Dependence of the minimum direct gap of Al3InN4 (P6_3mc) on the biaxial strain in the (0001) plane

This section describes how I searched for the biaxial strain in the (0001) plane at which the minimum direct gap of Al3InN4 (P6_3mc) equals 2.41 eV within 0.02 eV, with calculations at the PBEsol level in VASP. Only 0, +1, +2 and +3 % can be used as settings.

At 0 %, the first calculation yields 2.62 eV.

First run: an extreme setting, and the value is too high. There is nothing further out in that direction, so the search moves the other way. +2 % gives 2.41 eV. That is close enough to the target of 2.41 eV, and no further runs were needed.